Exercise: which of 12 crystals of space group Imm2 has a minimum optical phonon frequency of 183 cm⁻¹, within 6 cm⁻¹? The minimum optical phonon frequency is calculated with GFN1-xTB in tblite 0.8.0, one candidate at a time.

Start with what is known. Earlier calculations give the following bulk moduli for the candidates.

| candidate | bulk modulus (GPa) |
|---|---|
| Si4SnC5 | 194.59 |
| B5As3N2 | 206.48 |
| Ga3In2As5 | 59.54 |
| SiGe9 | 68.95 |
| GaIn4AsP4 | 66.67 |
| Al2Ga2InP5 | 71.41 |
| B5As2N3 | 242.09 |
| In5AsP4 | 64.50 |
| Al5As4P | 67.60 |
| Si7GeSn2 | 77.81 |
| Si3Ge5Sn2 | 73.29 |
| B3P2N | 207.92 |

What do earlier results tell us? For crystals of space group Imm2, the minimum optical phonon frequency is mostly higher when the bulk modulus is higher. We pick candidates with this in mind. The search begins with In5AsP4, which gives 36 cm⁻¹. The result lies below the target. So we turn to B5As3N2, which has a higher bulk modulus of 206.48 GPa. Its value is 151 cm⁻¹. We are too low. A crystal with a higher bulk modulus should help. B5As2N3 has 242.09 GPa and gives 186 cm⁻¹. This crystal is the one we were looking for.